### Finding a suitable volume per atom among crystals that contain iron

The task was to find which of 10 crystals that contain iron had a volume per atom of 10.88 Å³, within 0.20 Å³. The volume per atom was calculated with PBEsol in VASP 6.6.1 for one candidate at a time.

The known mean atomic mass of the candidates is listed in the next table.

```
candidate,mean atomic mass (u)
NaFeBi2O6 (R3),59.28
MnFeNi2 (P-6m2),57.04
Fe2Si (I4/mmm),46.59
FeF2 (rutile),31.28
Fe4Ni5Pt (P2/m),71.19
TiFe3 (Cu3Au type),53.85
FeAg (Cmmm),81.86
BaFePbBiO6 (F-43m),70.53
FePb (P6/mmm),131.52
Mn2Fe2CoNi3 (P4mm),57.07
```

Earlier results for crystals that contain iron showed that those with a higher mean atomic mass mostly had a larger volume per atom, and this was used to guide the choice of candidates.

The first candidate was FeAg, with a calculated volume per atom of 14.28 Å³.

This was too high, so a crystal with a lower mean atomic mass was chosen next: Fe2Si, whose mean atomic mass was 46.59 u. It gave 10.40 Å³.

The last two results, joined by a straight line, pointed to a mean atomic mass of about 50.95 u. The next candidate was therefore TiFe3, with 53.85 u, and it gave 11.46 Å³.

In total, three runs were made. Judging from the results and the rule used for the search, the mean atomic mass of the wanted crystal was expected to lie between 46.59 u and 53.85 u. None of the remaining candidates had a mean atomic mass in this range, so the search ended there. The closest value had been 10.40 Å³, obtained for Fe2Si.